Here we're looking for the biaxial strain in the (10-10) plane that gives CdZnS2 (R3m) a mean nearest-neighbour distance of 2.3745 Å, within 0.0008 Å. The calculations are done with Stillinger-Weber in LAMMPS 22 Jul 2025. Keep in mind that the choices are -1.5, -1, -0.5 and 0 %. We can't do a run at any other setting.

Our first run is at 0 %, and it comes out at 2.3855 Å. So far the result is too high. The physics helps here: stretching a crystal usually moves its atoms apart. Following that, we pick -0.5 %, which comes out at 2.3799 Å. If you draw a straight line through the last two points, it reaches the target near -0.98 %. So we go to -1 %, the closest available, and get 2.3745 Å. That's within the tolerance of the target, so we can stop here.